Which of 11 crystals of space group Cmmm has a transverse speed of sound of 2.42 km/s, within 0.09 km/s? The transverse speed of sound is calculated with MACE-MPA-0 in MACE 0.3.16, one candidate at a time. The candidates and their known mean atomic mass are as follows.

\begin{tabular}{lr}
\hline
candidate & mean atomic mass (u) \\
\hline
HfFeH2 & 59 \\
Ni3IrSi8 & 49 \\
Al4Ni3Pt & 60 \\
Sr3HfTa2O9 & 63 \\
SnPb3Te4 & 156 \\
La3Al2FeO9 & 45 \\
ErWO4 & 69 \\
Fe5Pt2Os & 107 \\
Bi2O5 & 71 \\
SnPb3S4 & 109 \\
Hf3TiC4 & 79 \\
\hline
\end{tabular}

Among crystals of space group Cmmm, those with a higher mean atomic mass have mostly had a lower transverse speed of sound in earlier results, and the search uses this.

For Al4Ni3Pt, the first candidate, the transverse speed of sound is 2.60 km/s. Too high. Next is a crystal with a higher mean atomic mass: ErWO4, at 69 u. It gives 2.97 km/s. The rule of thumb fails for ErWO4, whose result lies further from the target. The mean atomic mass is not the only factor. Since the value is above the target, the next candidate has a higher mean atomic mass: Fe5Pt2Os at 107 u, giving 2.45 km/s. That is close enough to the target, and this crystal is the one looked for.